## On the pressure at which Al5GaAs6 (Pmm2) attains a set lattice parameter a

Sought: the pressure at which the lattice parameter a of Al5GaAs6 (Pmm2) reaches 3.991 Å, within 0.002 Å. This is answered by calculations with PBEsol in GPAW. Runs are restricted to the settings 0, 0.5, 1 and 2 GPa.

The search begins at 0 GPa, which gives 4.024 Å.
The value so far is too high. Since pressure usually shortens the lattice parameters, 0.5 GPa was run next. It gave 4.015 Å.
The last two runs, joined by a straight line, point to about 1.83 GPa. At 2 GPa, the nearest available, 3.990 Å is obtained.
With this, the target of 3.991 Å is matched within the tolerance. The search ends here.

All runs described above are listed below in the order in which they were made.

| pressure (GPa) | a (Å) |
|---|---|
| 0 | 4.024 |
| 0.5 | 4.015 |
| 2 | 3.990 |